Selecting among crystals of space group P4/mmm that contain oxygen by density

This section records a search among 11 crystals of space group P4/mmm that contain oxygen for one with a density of 13.04 g/cm³, with a tolerance of 0.10 g/cm³. Candidates are calculated one after another with MACE-MPA-0 using MACE. The mean atomic mass of each candidate is already known and is listed below.

```
candidate,mean atomic mass (u)
Sr2TiMnO6,37.40
Pt2SeO,121.28
SrCaCu2O4,39.85
Ba3HfSn2O9,64.79
K2NbSbO6,38.89
Ba2VSiO6,44.97
Ba2CeZrO6,60.20
CuSn3O4,60.46
InAgO,79.56
Sr2ZrTiO6,41.03
NbSb2O3,64.07
```

In earlier results for crystals of space group P4/mmm that contain oxygen, a higher density was mostly found where the mean atomic mass was higher. This relation, limited to crystals of space group P4/mmm that contain oxygen, is used to select candidates.

First, Sr2ZrTiO6 is calculated, giving a density of 5.05 g/cm³.

Too low, so the search moves to a higher mean atomic mass. Pt2SeO, at 121.28 u, yields 12.99 g/cm³.

The crystal sought has therefore been found, after two runs.